## Which of the crystals of space group P2_1 meets a set band gap

Among 11 crystals of space group P2_1, we look for a band gap of 0.66 eV within 0.10 eV. Candidates are run one after another with HSE06 in VASP 6.6.1. The structures had been relaxed beforehand with r2SCAN. Each candidate's mean atomic mass is known beforehand and given below.

```
candidate    mean atomic mass (u)
Ge4SnC                         70
Ge2PN3                         36
Si2PN3                         22
Pt2AsN3                        85
TiSiN2O                        24
SiGe4Sn                        73
ZrHfO4                         56
VPb2Se2ClO8                    56
Zr2Se3S                        75
Pt2Sb2PCl                     117
Sn2PN3                         52
```

Earlier results for crystals of space group P2_1 show that those with a higher mean atomic mass mostly have a smaller band gap. This guides the choice of candidates. A first run on Zr2Se3S yields 1.12 eV. With the result too high, we turn to Pt2AsN3, which has a higher mean atomic mass (85 u). Result: 0.65 eV. That matches the target of 0.66 eV, and the search among crystals stops here.